To find the strain along [001] under uniaxial stress that brings the volume per atom of Sr2ZrTiO6 (I4/m) to 12.91 Å³ within 0.01 Å³, a series of PET-MAD-S 1.6 calculations was run in UPET. Calculations are, however, available only at -1, -0.5, 0, +0.5 and +1 %, so the answer must be drawn from these settings alone.

At 0 %, the calculation yields 12.88 Å³. +0.5 % is the setting taken next. The reasoning is straightforward: the value is at present too low, and stretching a crystal usually gives it more volume. At +0.5 % the calculation gives 12.91 Å³. This agrees with the target of 12.91 Å³ to within the tolerance, and the search ends after two runs.